The question here is at which pressure the mean nearest-neighbour distance of VC (rock salt) reaches 2.0519 Å, within 0.0020 Å, and we answer it with optB88-vdW calculations in CP2K 2026.2. We're limited here, because the only settings available for a run are 0, 5, 10, 15 and 20 GPa.

Beginning at 0 GPa, the result is 2.0840 Å. The value so far is too high, and since pressure usually brings the atoms closer together, the next setting to try is 10 GPa, which gives 2.0628 Å.

Following a straight line through the last two results lands us near 15.1 GPa. Running at the closest setting, 15 GPa, we get 2.0532 Å. So we have hit the target of 2.0519 Å within the tolerance, and it took three runs in total.